The task is to pick out, among 10 crystals that contain titanium, one with a formation energy of -0.682 eV/atom, within 0.040 eV/atom. Each candidate is calculated in turn with PET-OMat-S in UPET.

What earlier calculations tell us about the mean nearest-neighbour distance of the candidates is summarised in this table.

```
candidate       structure  mean nearest-neighbour distance (Å)
Ti3CrC2          P6_3/mmc                                 2.22
MgZr2TiBi2           Immm                                 2.99
HfTiSiGe           P2_1/m                                 2.58
TiGa3              I4/mmm                                 2.69
TiGaRu2            P4/mmm                                 2.64
TiTaNbN3            P-62c                                 2.10
TiGa3In2Sb6          Pmm2                                 2.73
TiNiGe       half-Heusler                                 2.45
Ti6FeTeS              P-6                                 2.51
TiTaCrN3             P3m1                                 2.11
```

In earlier calculations on crystals that contain titanium, a larger mean nearest-neighbour distance has mostly been accompanied by a higher formation energy, which gives the search a sensible direction.

The calculation begins with TiGa3In2Sb6 and returns -0.049 eV/atom. Being too high, the result points towards a smaller mean nearest-neighbour distance, so TiTaCrN3 is tried next. Its mean nearest-neighbour distance is 2.11 Å, and it yields -1.052 eV/atom. Being too low, the result points towards a larger mean nearest-neighbour distance, so TiNiGe is tried next. Its mean nearest-neighbour distance is 2.45 Å, and it yields -0.671 eV/atom. With that, the target of -0.682 eV/atom is met within the tolerance, and the search has found its crystal after three runs.